We want a mean nearest-neighbour distance of 2.692 Å for WMoTe3Se (Pm), within 0.001 Å. The setting to change is the biaxial strain in the (001) plane. All runs are PBE+D3(BJ) calculations in VASP. Only a fixed set of settings can be used. These are -1, 0, +1 and +2 %.

The first run, at 0 %, gives 2.688 Å. The last run gives a value that is too low. The next setting follows from the fact that stretching a crystal usually moves its atoms apart. It is +1 %, and it gives 2.692 Å. We have reached the target. The setting is +1 %, and the value is 2.692 Å.